Which of 11 crystals of space group Fm-3m has a shear modulus of 46.41 GPa, within 4.00 GPa? We calculate the shear modulus for one candidate at a time, with PBEsol in VASP 6.6.1.

Earlier calculations give the volume per atom of each candidate. The table lists them.

| candidate | volume per atom (Å³) |
|---|---|
| SrMgTi2O6 | 11.4 |
| K2SiF6 | 14.6 |
| BaCaLi2H6 | 10.8 |
| Ba6GeO8 | 19.7 |
| Cs2SiF6 | 19.1 |
| Rb2SiF6 | 16.5 |
| TaNb3 | 17.5 |
| Cs2TaNbO6 | 13.8 |
| K2GaAgF6 | 15.4 |
| CsRbSb2O6 | 13.7 |
| Cs3Ba | 90.8 |

The choice follows a trend from earlier results for crystals of space group Fm-3m: a larger volume per atom mostly comes with a lower shear modulus. The first candidate is K2GaAgF6. Its shear modulus comes out as 12.67 GPa. Below the target. Next comes BaCaLi2H6, with a smaller volume per atom of 10.8 Å³. It gives 49.10 GPa. That matches the target of 46.41 GPa, and we stop here after two runs.